In this part we want to find the biaxial strain in the (001) plane at which the density of Sc3AlIn2N6 (C2/m) reaches 5.802 g/cm³, within 0.020 g/cm³. To answer this we ran calculations with PBE in VASP. The calculations could be done at -1.5, 0, +1.5 and +3 % only.

The run at 0 % comes out at 5.678 g/cm³. Our current value is too low. From physics we expect that stretching a crystal usually lowers its density. Following that, we chose -1.5 %, and it gave 5.800 g/cm³. We stopped here, since this result is within the tolerance. In total the search took two runs.